### Lattice parameter c of HgPbSe2 (R-3m) as a function of pressure

Task: find the pressure that brings the lattice parameter c of HgPbSe2 (R-3m) to 20.1252 Å (tolerance 0.0400 Å). Method: PBE, program: VASP. Admissible settings: 0, 1.5, 3 and 6 GPa. No intermediate values can be computed.

The first run, at 0 GPa, gives 20.5570 Å.

With the value too high, the next setting is chosen on the side indicated by physics: pressure usually shortens the lattice parameters. This gives 1.5 GPa, with the result 20.3431 Å.

A line through the last two points meets the target at about 3.0 GPa. The run at 3 GPa, the nearest setting, yields 20.1490 Å.

This meets the target 20.1252 Å within the tolerance. The search ends, having taken three runs.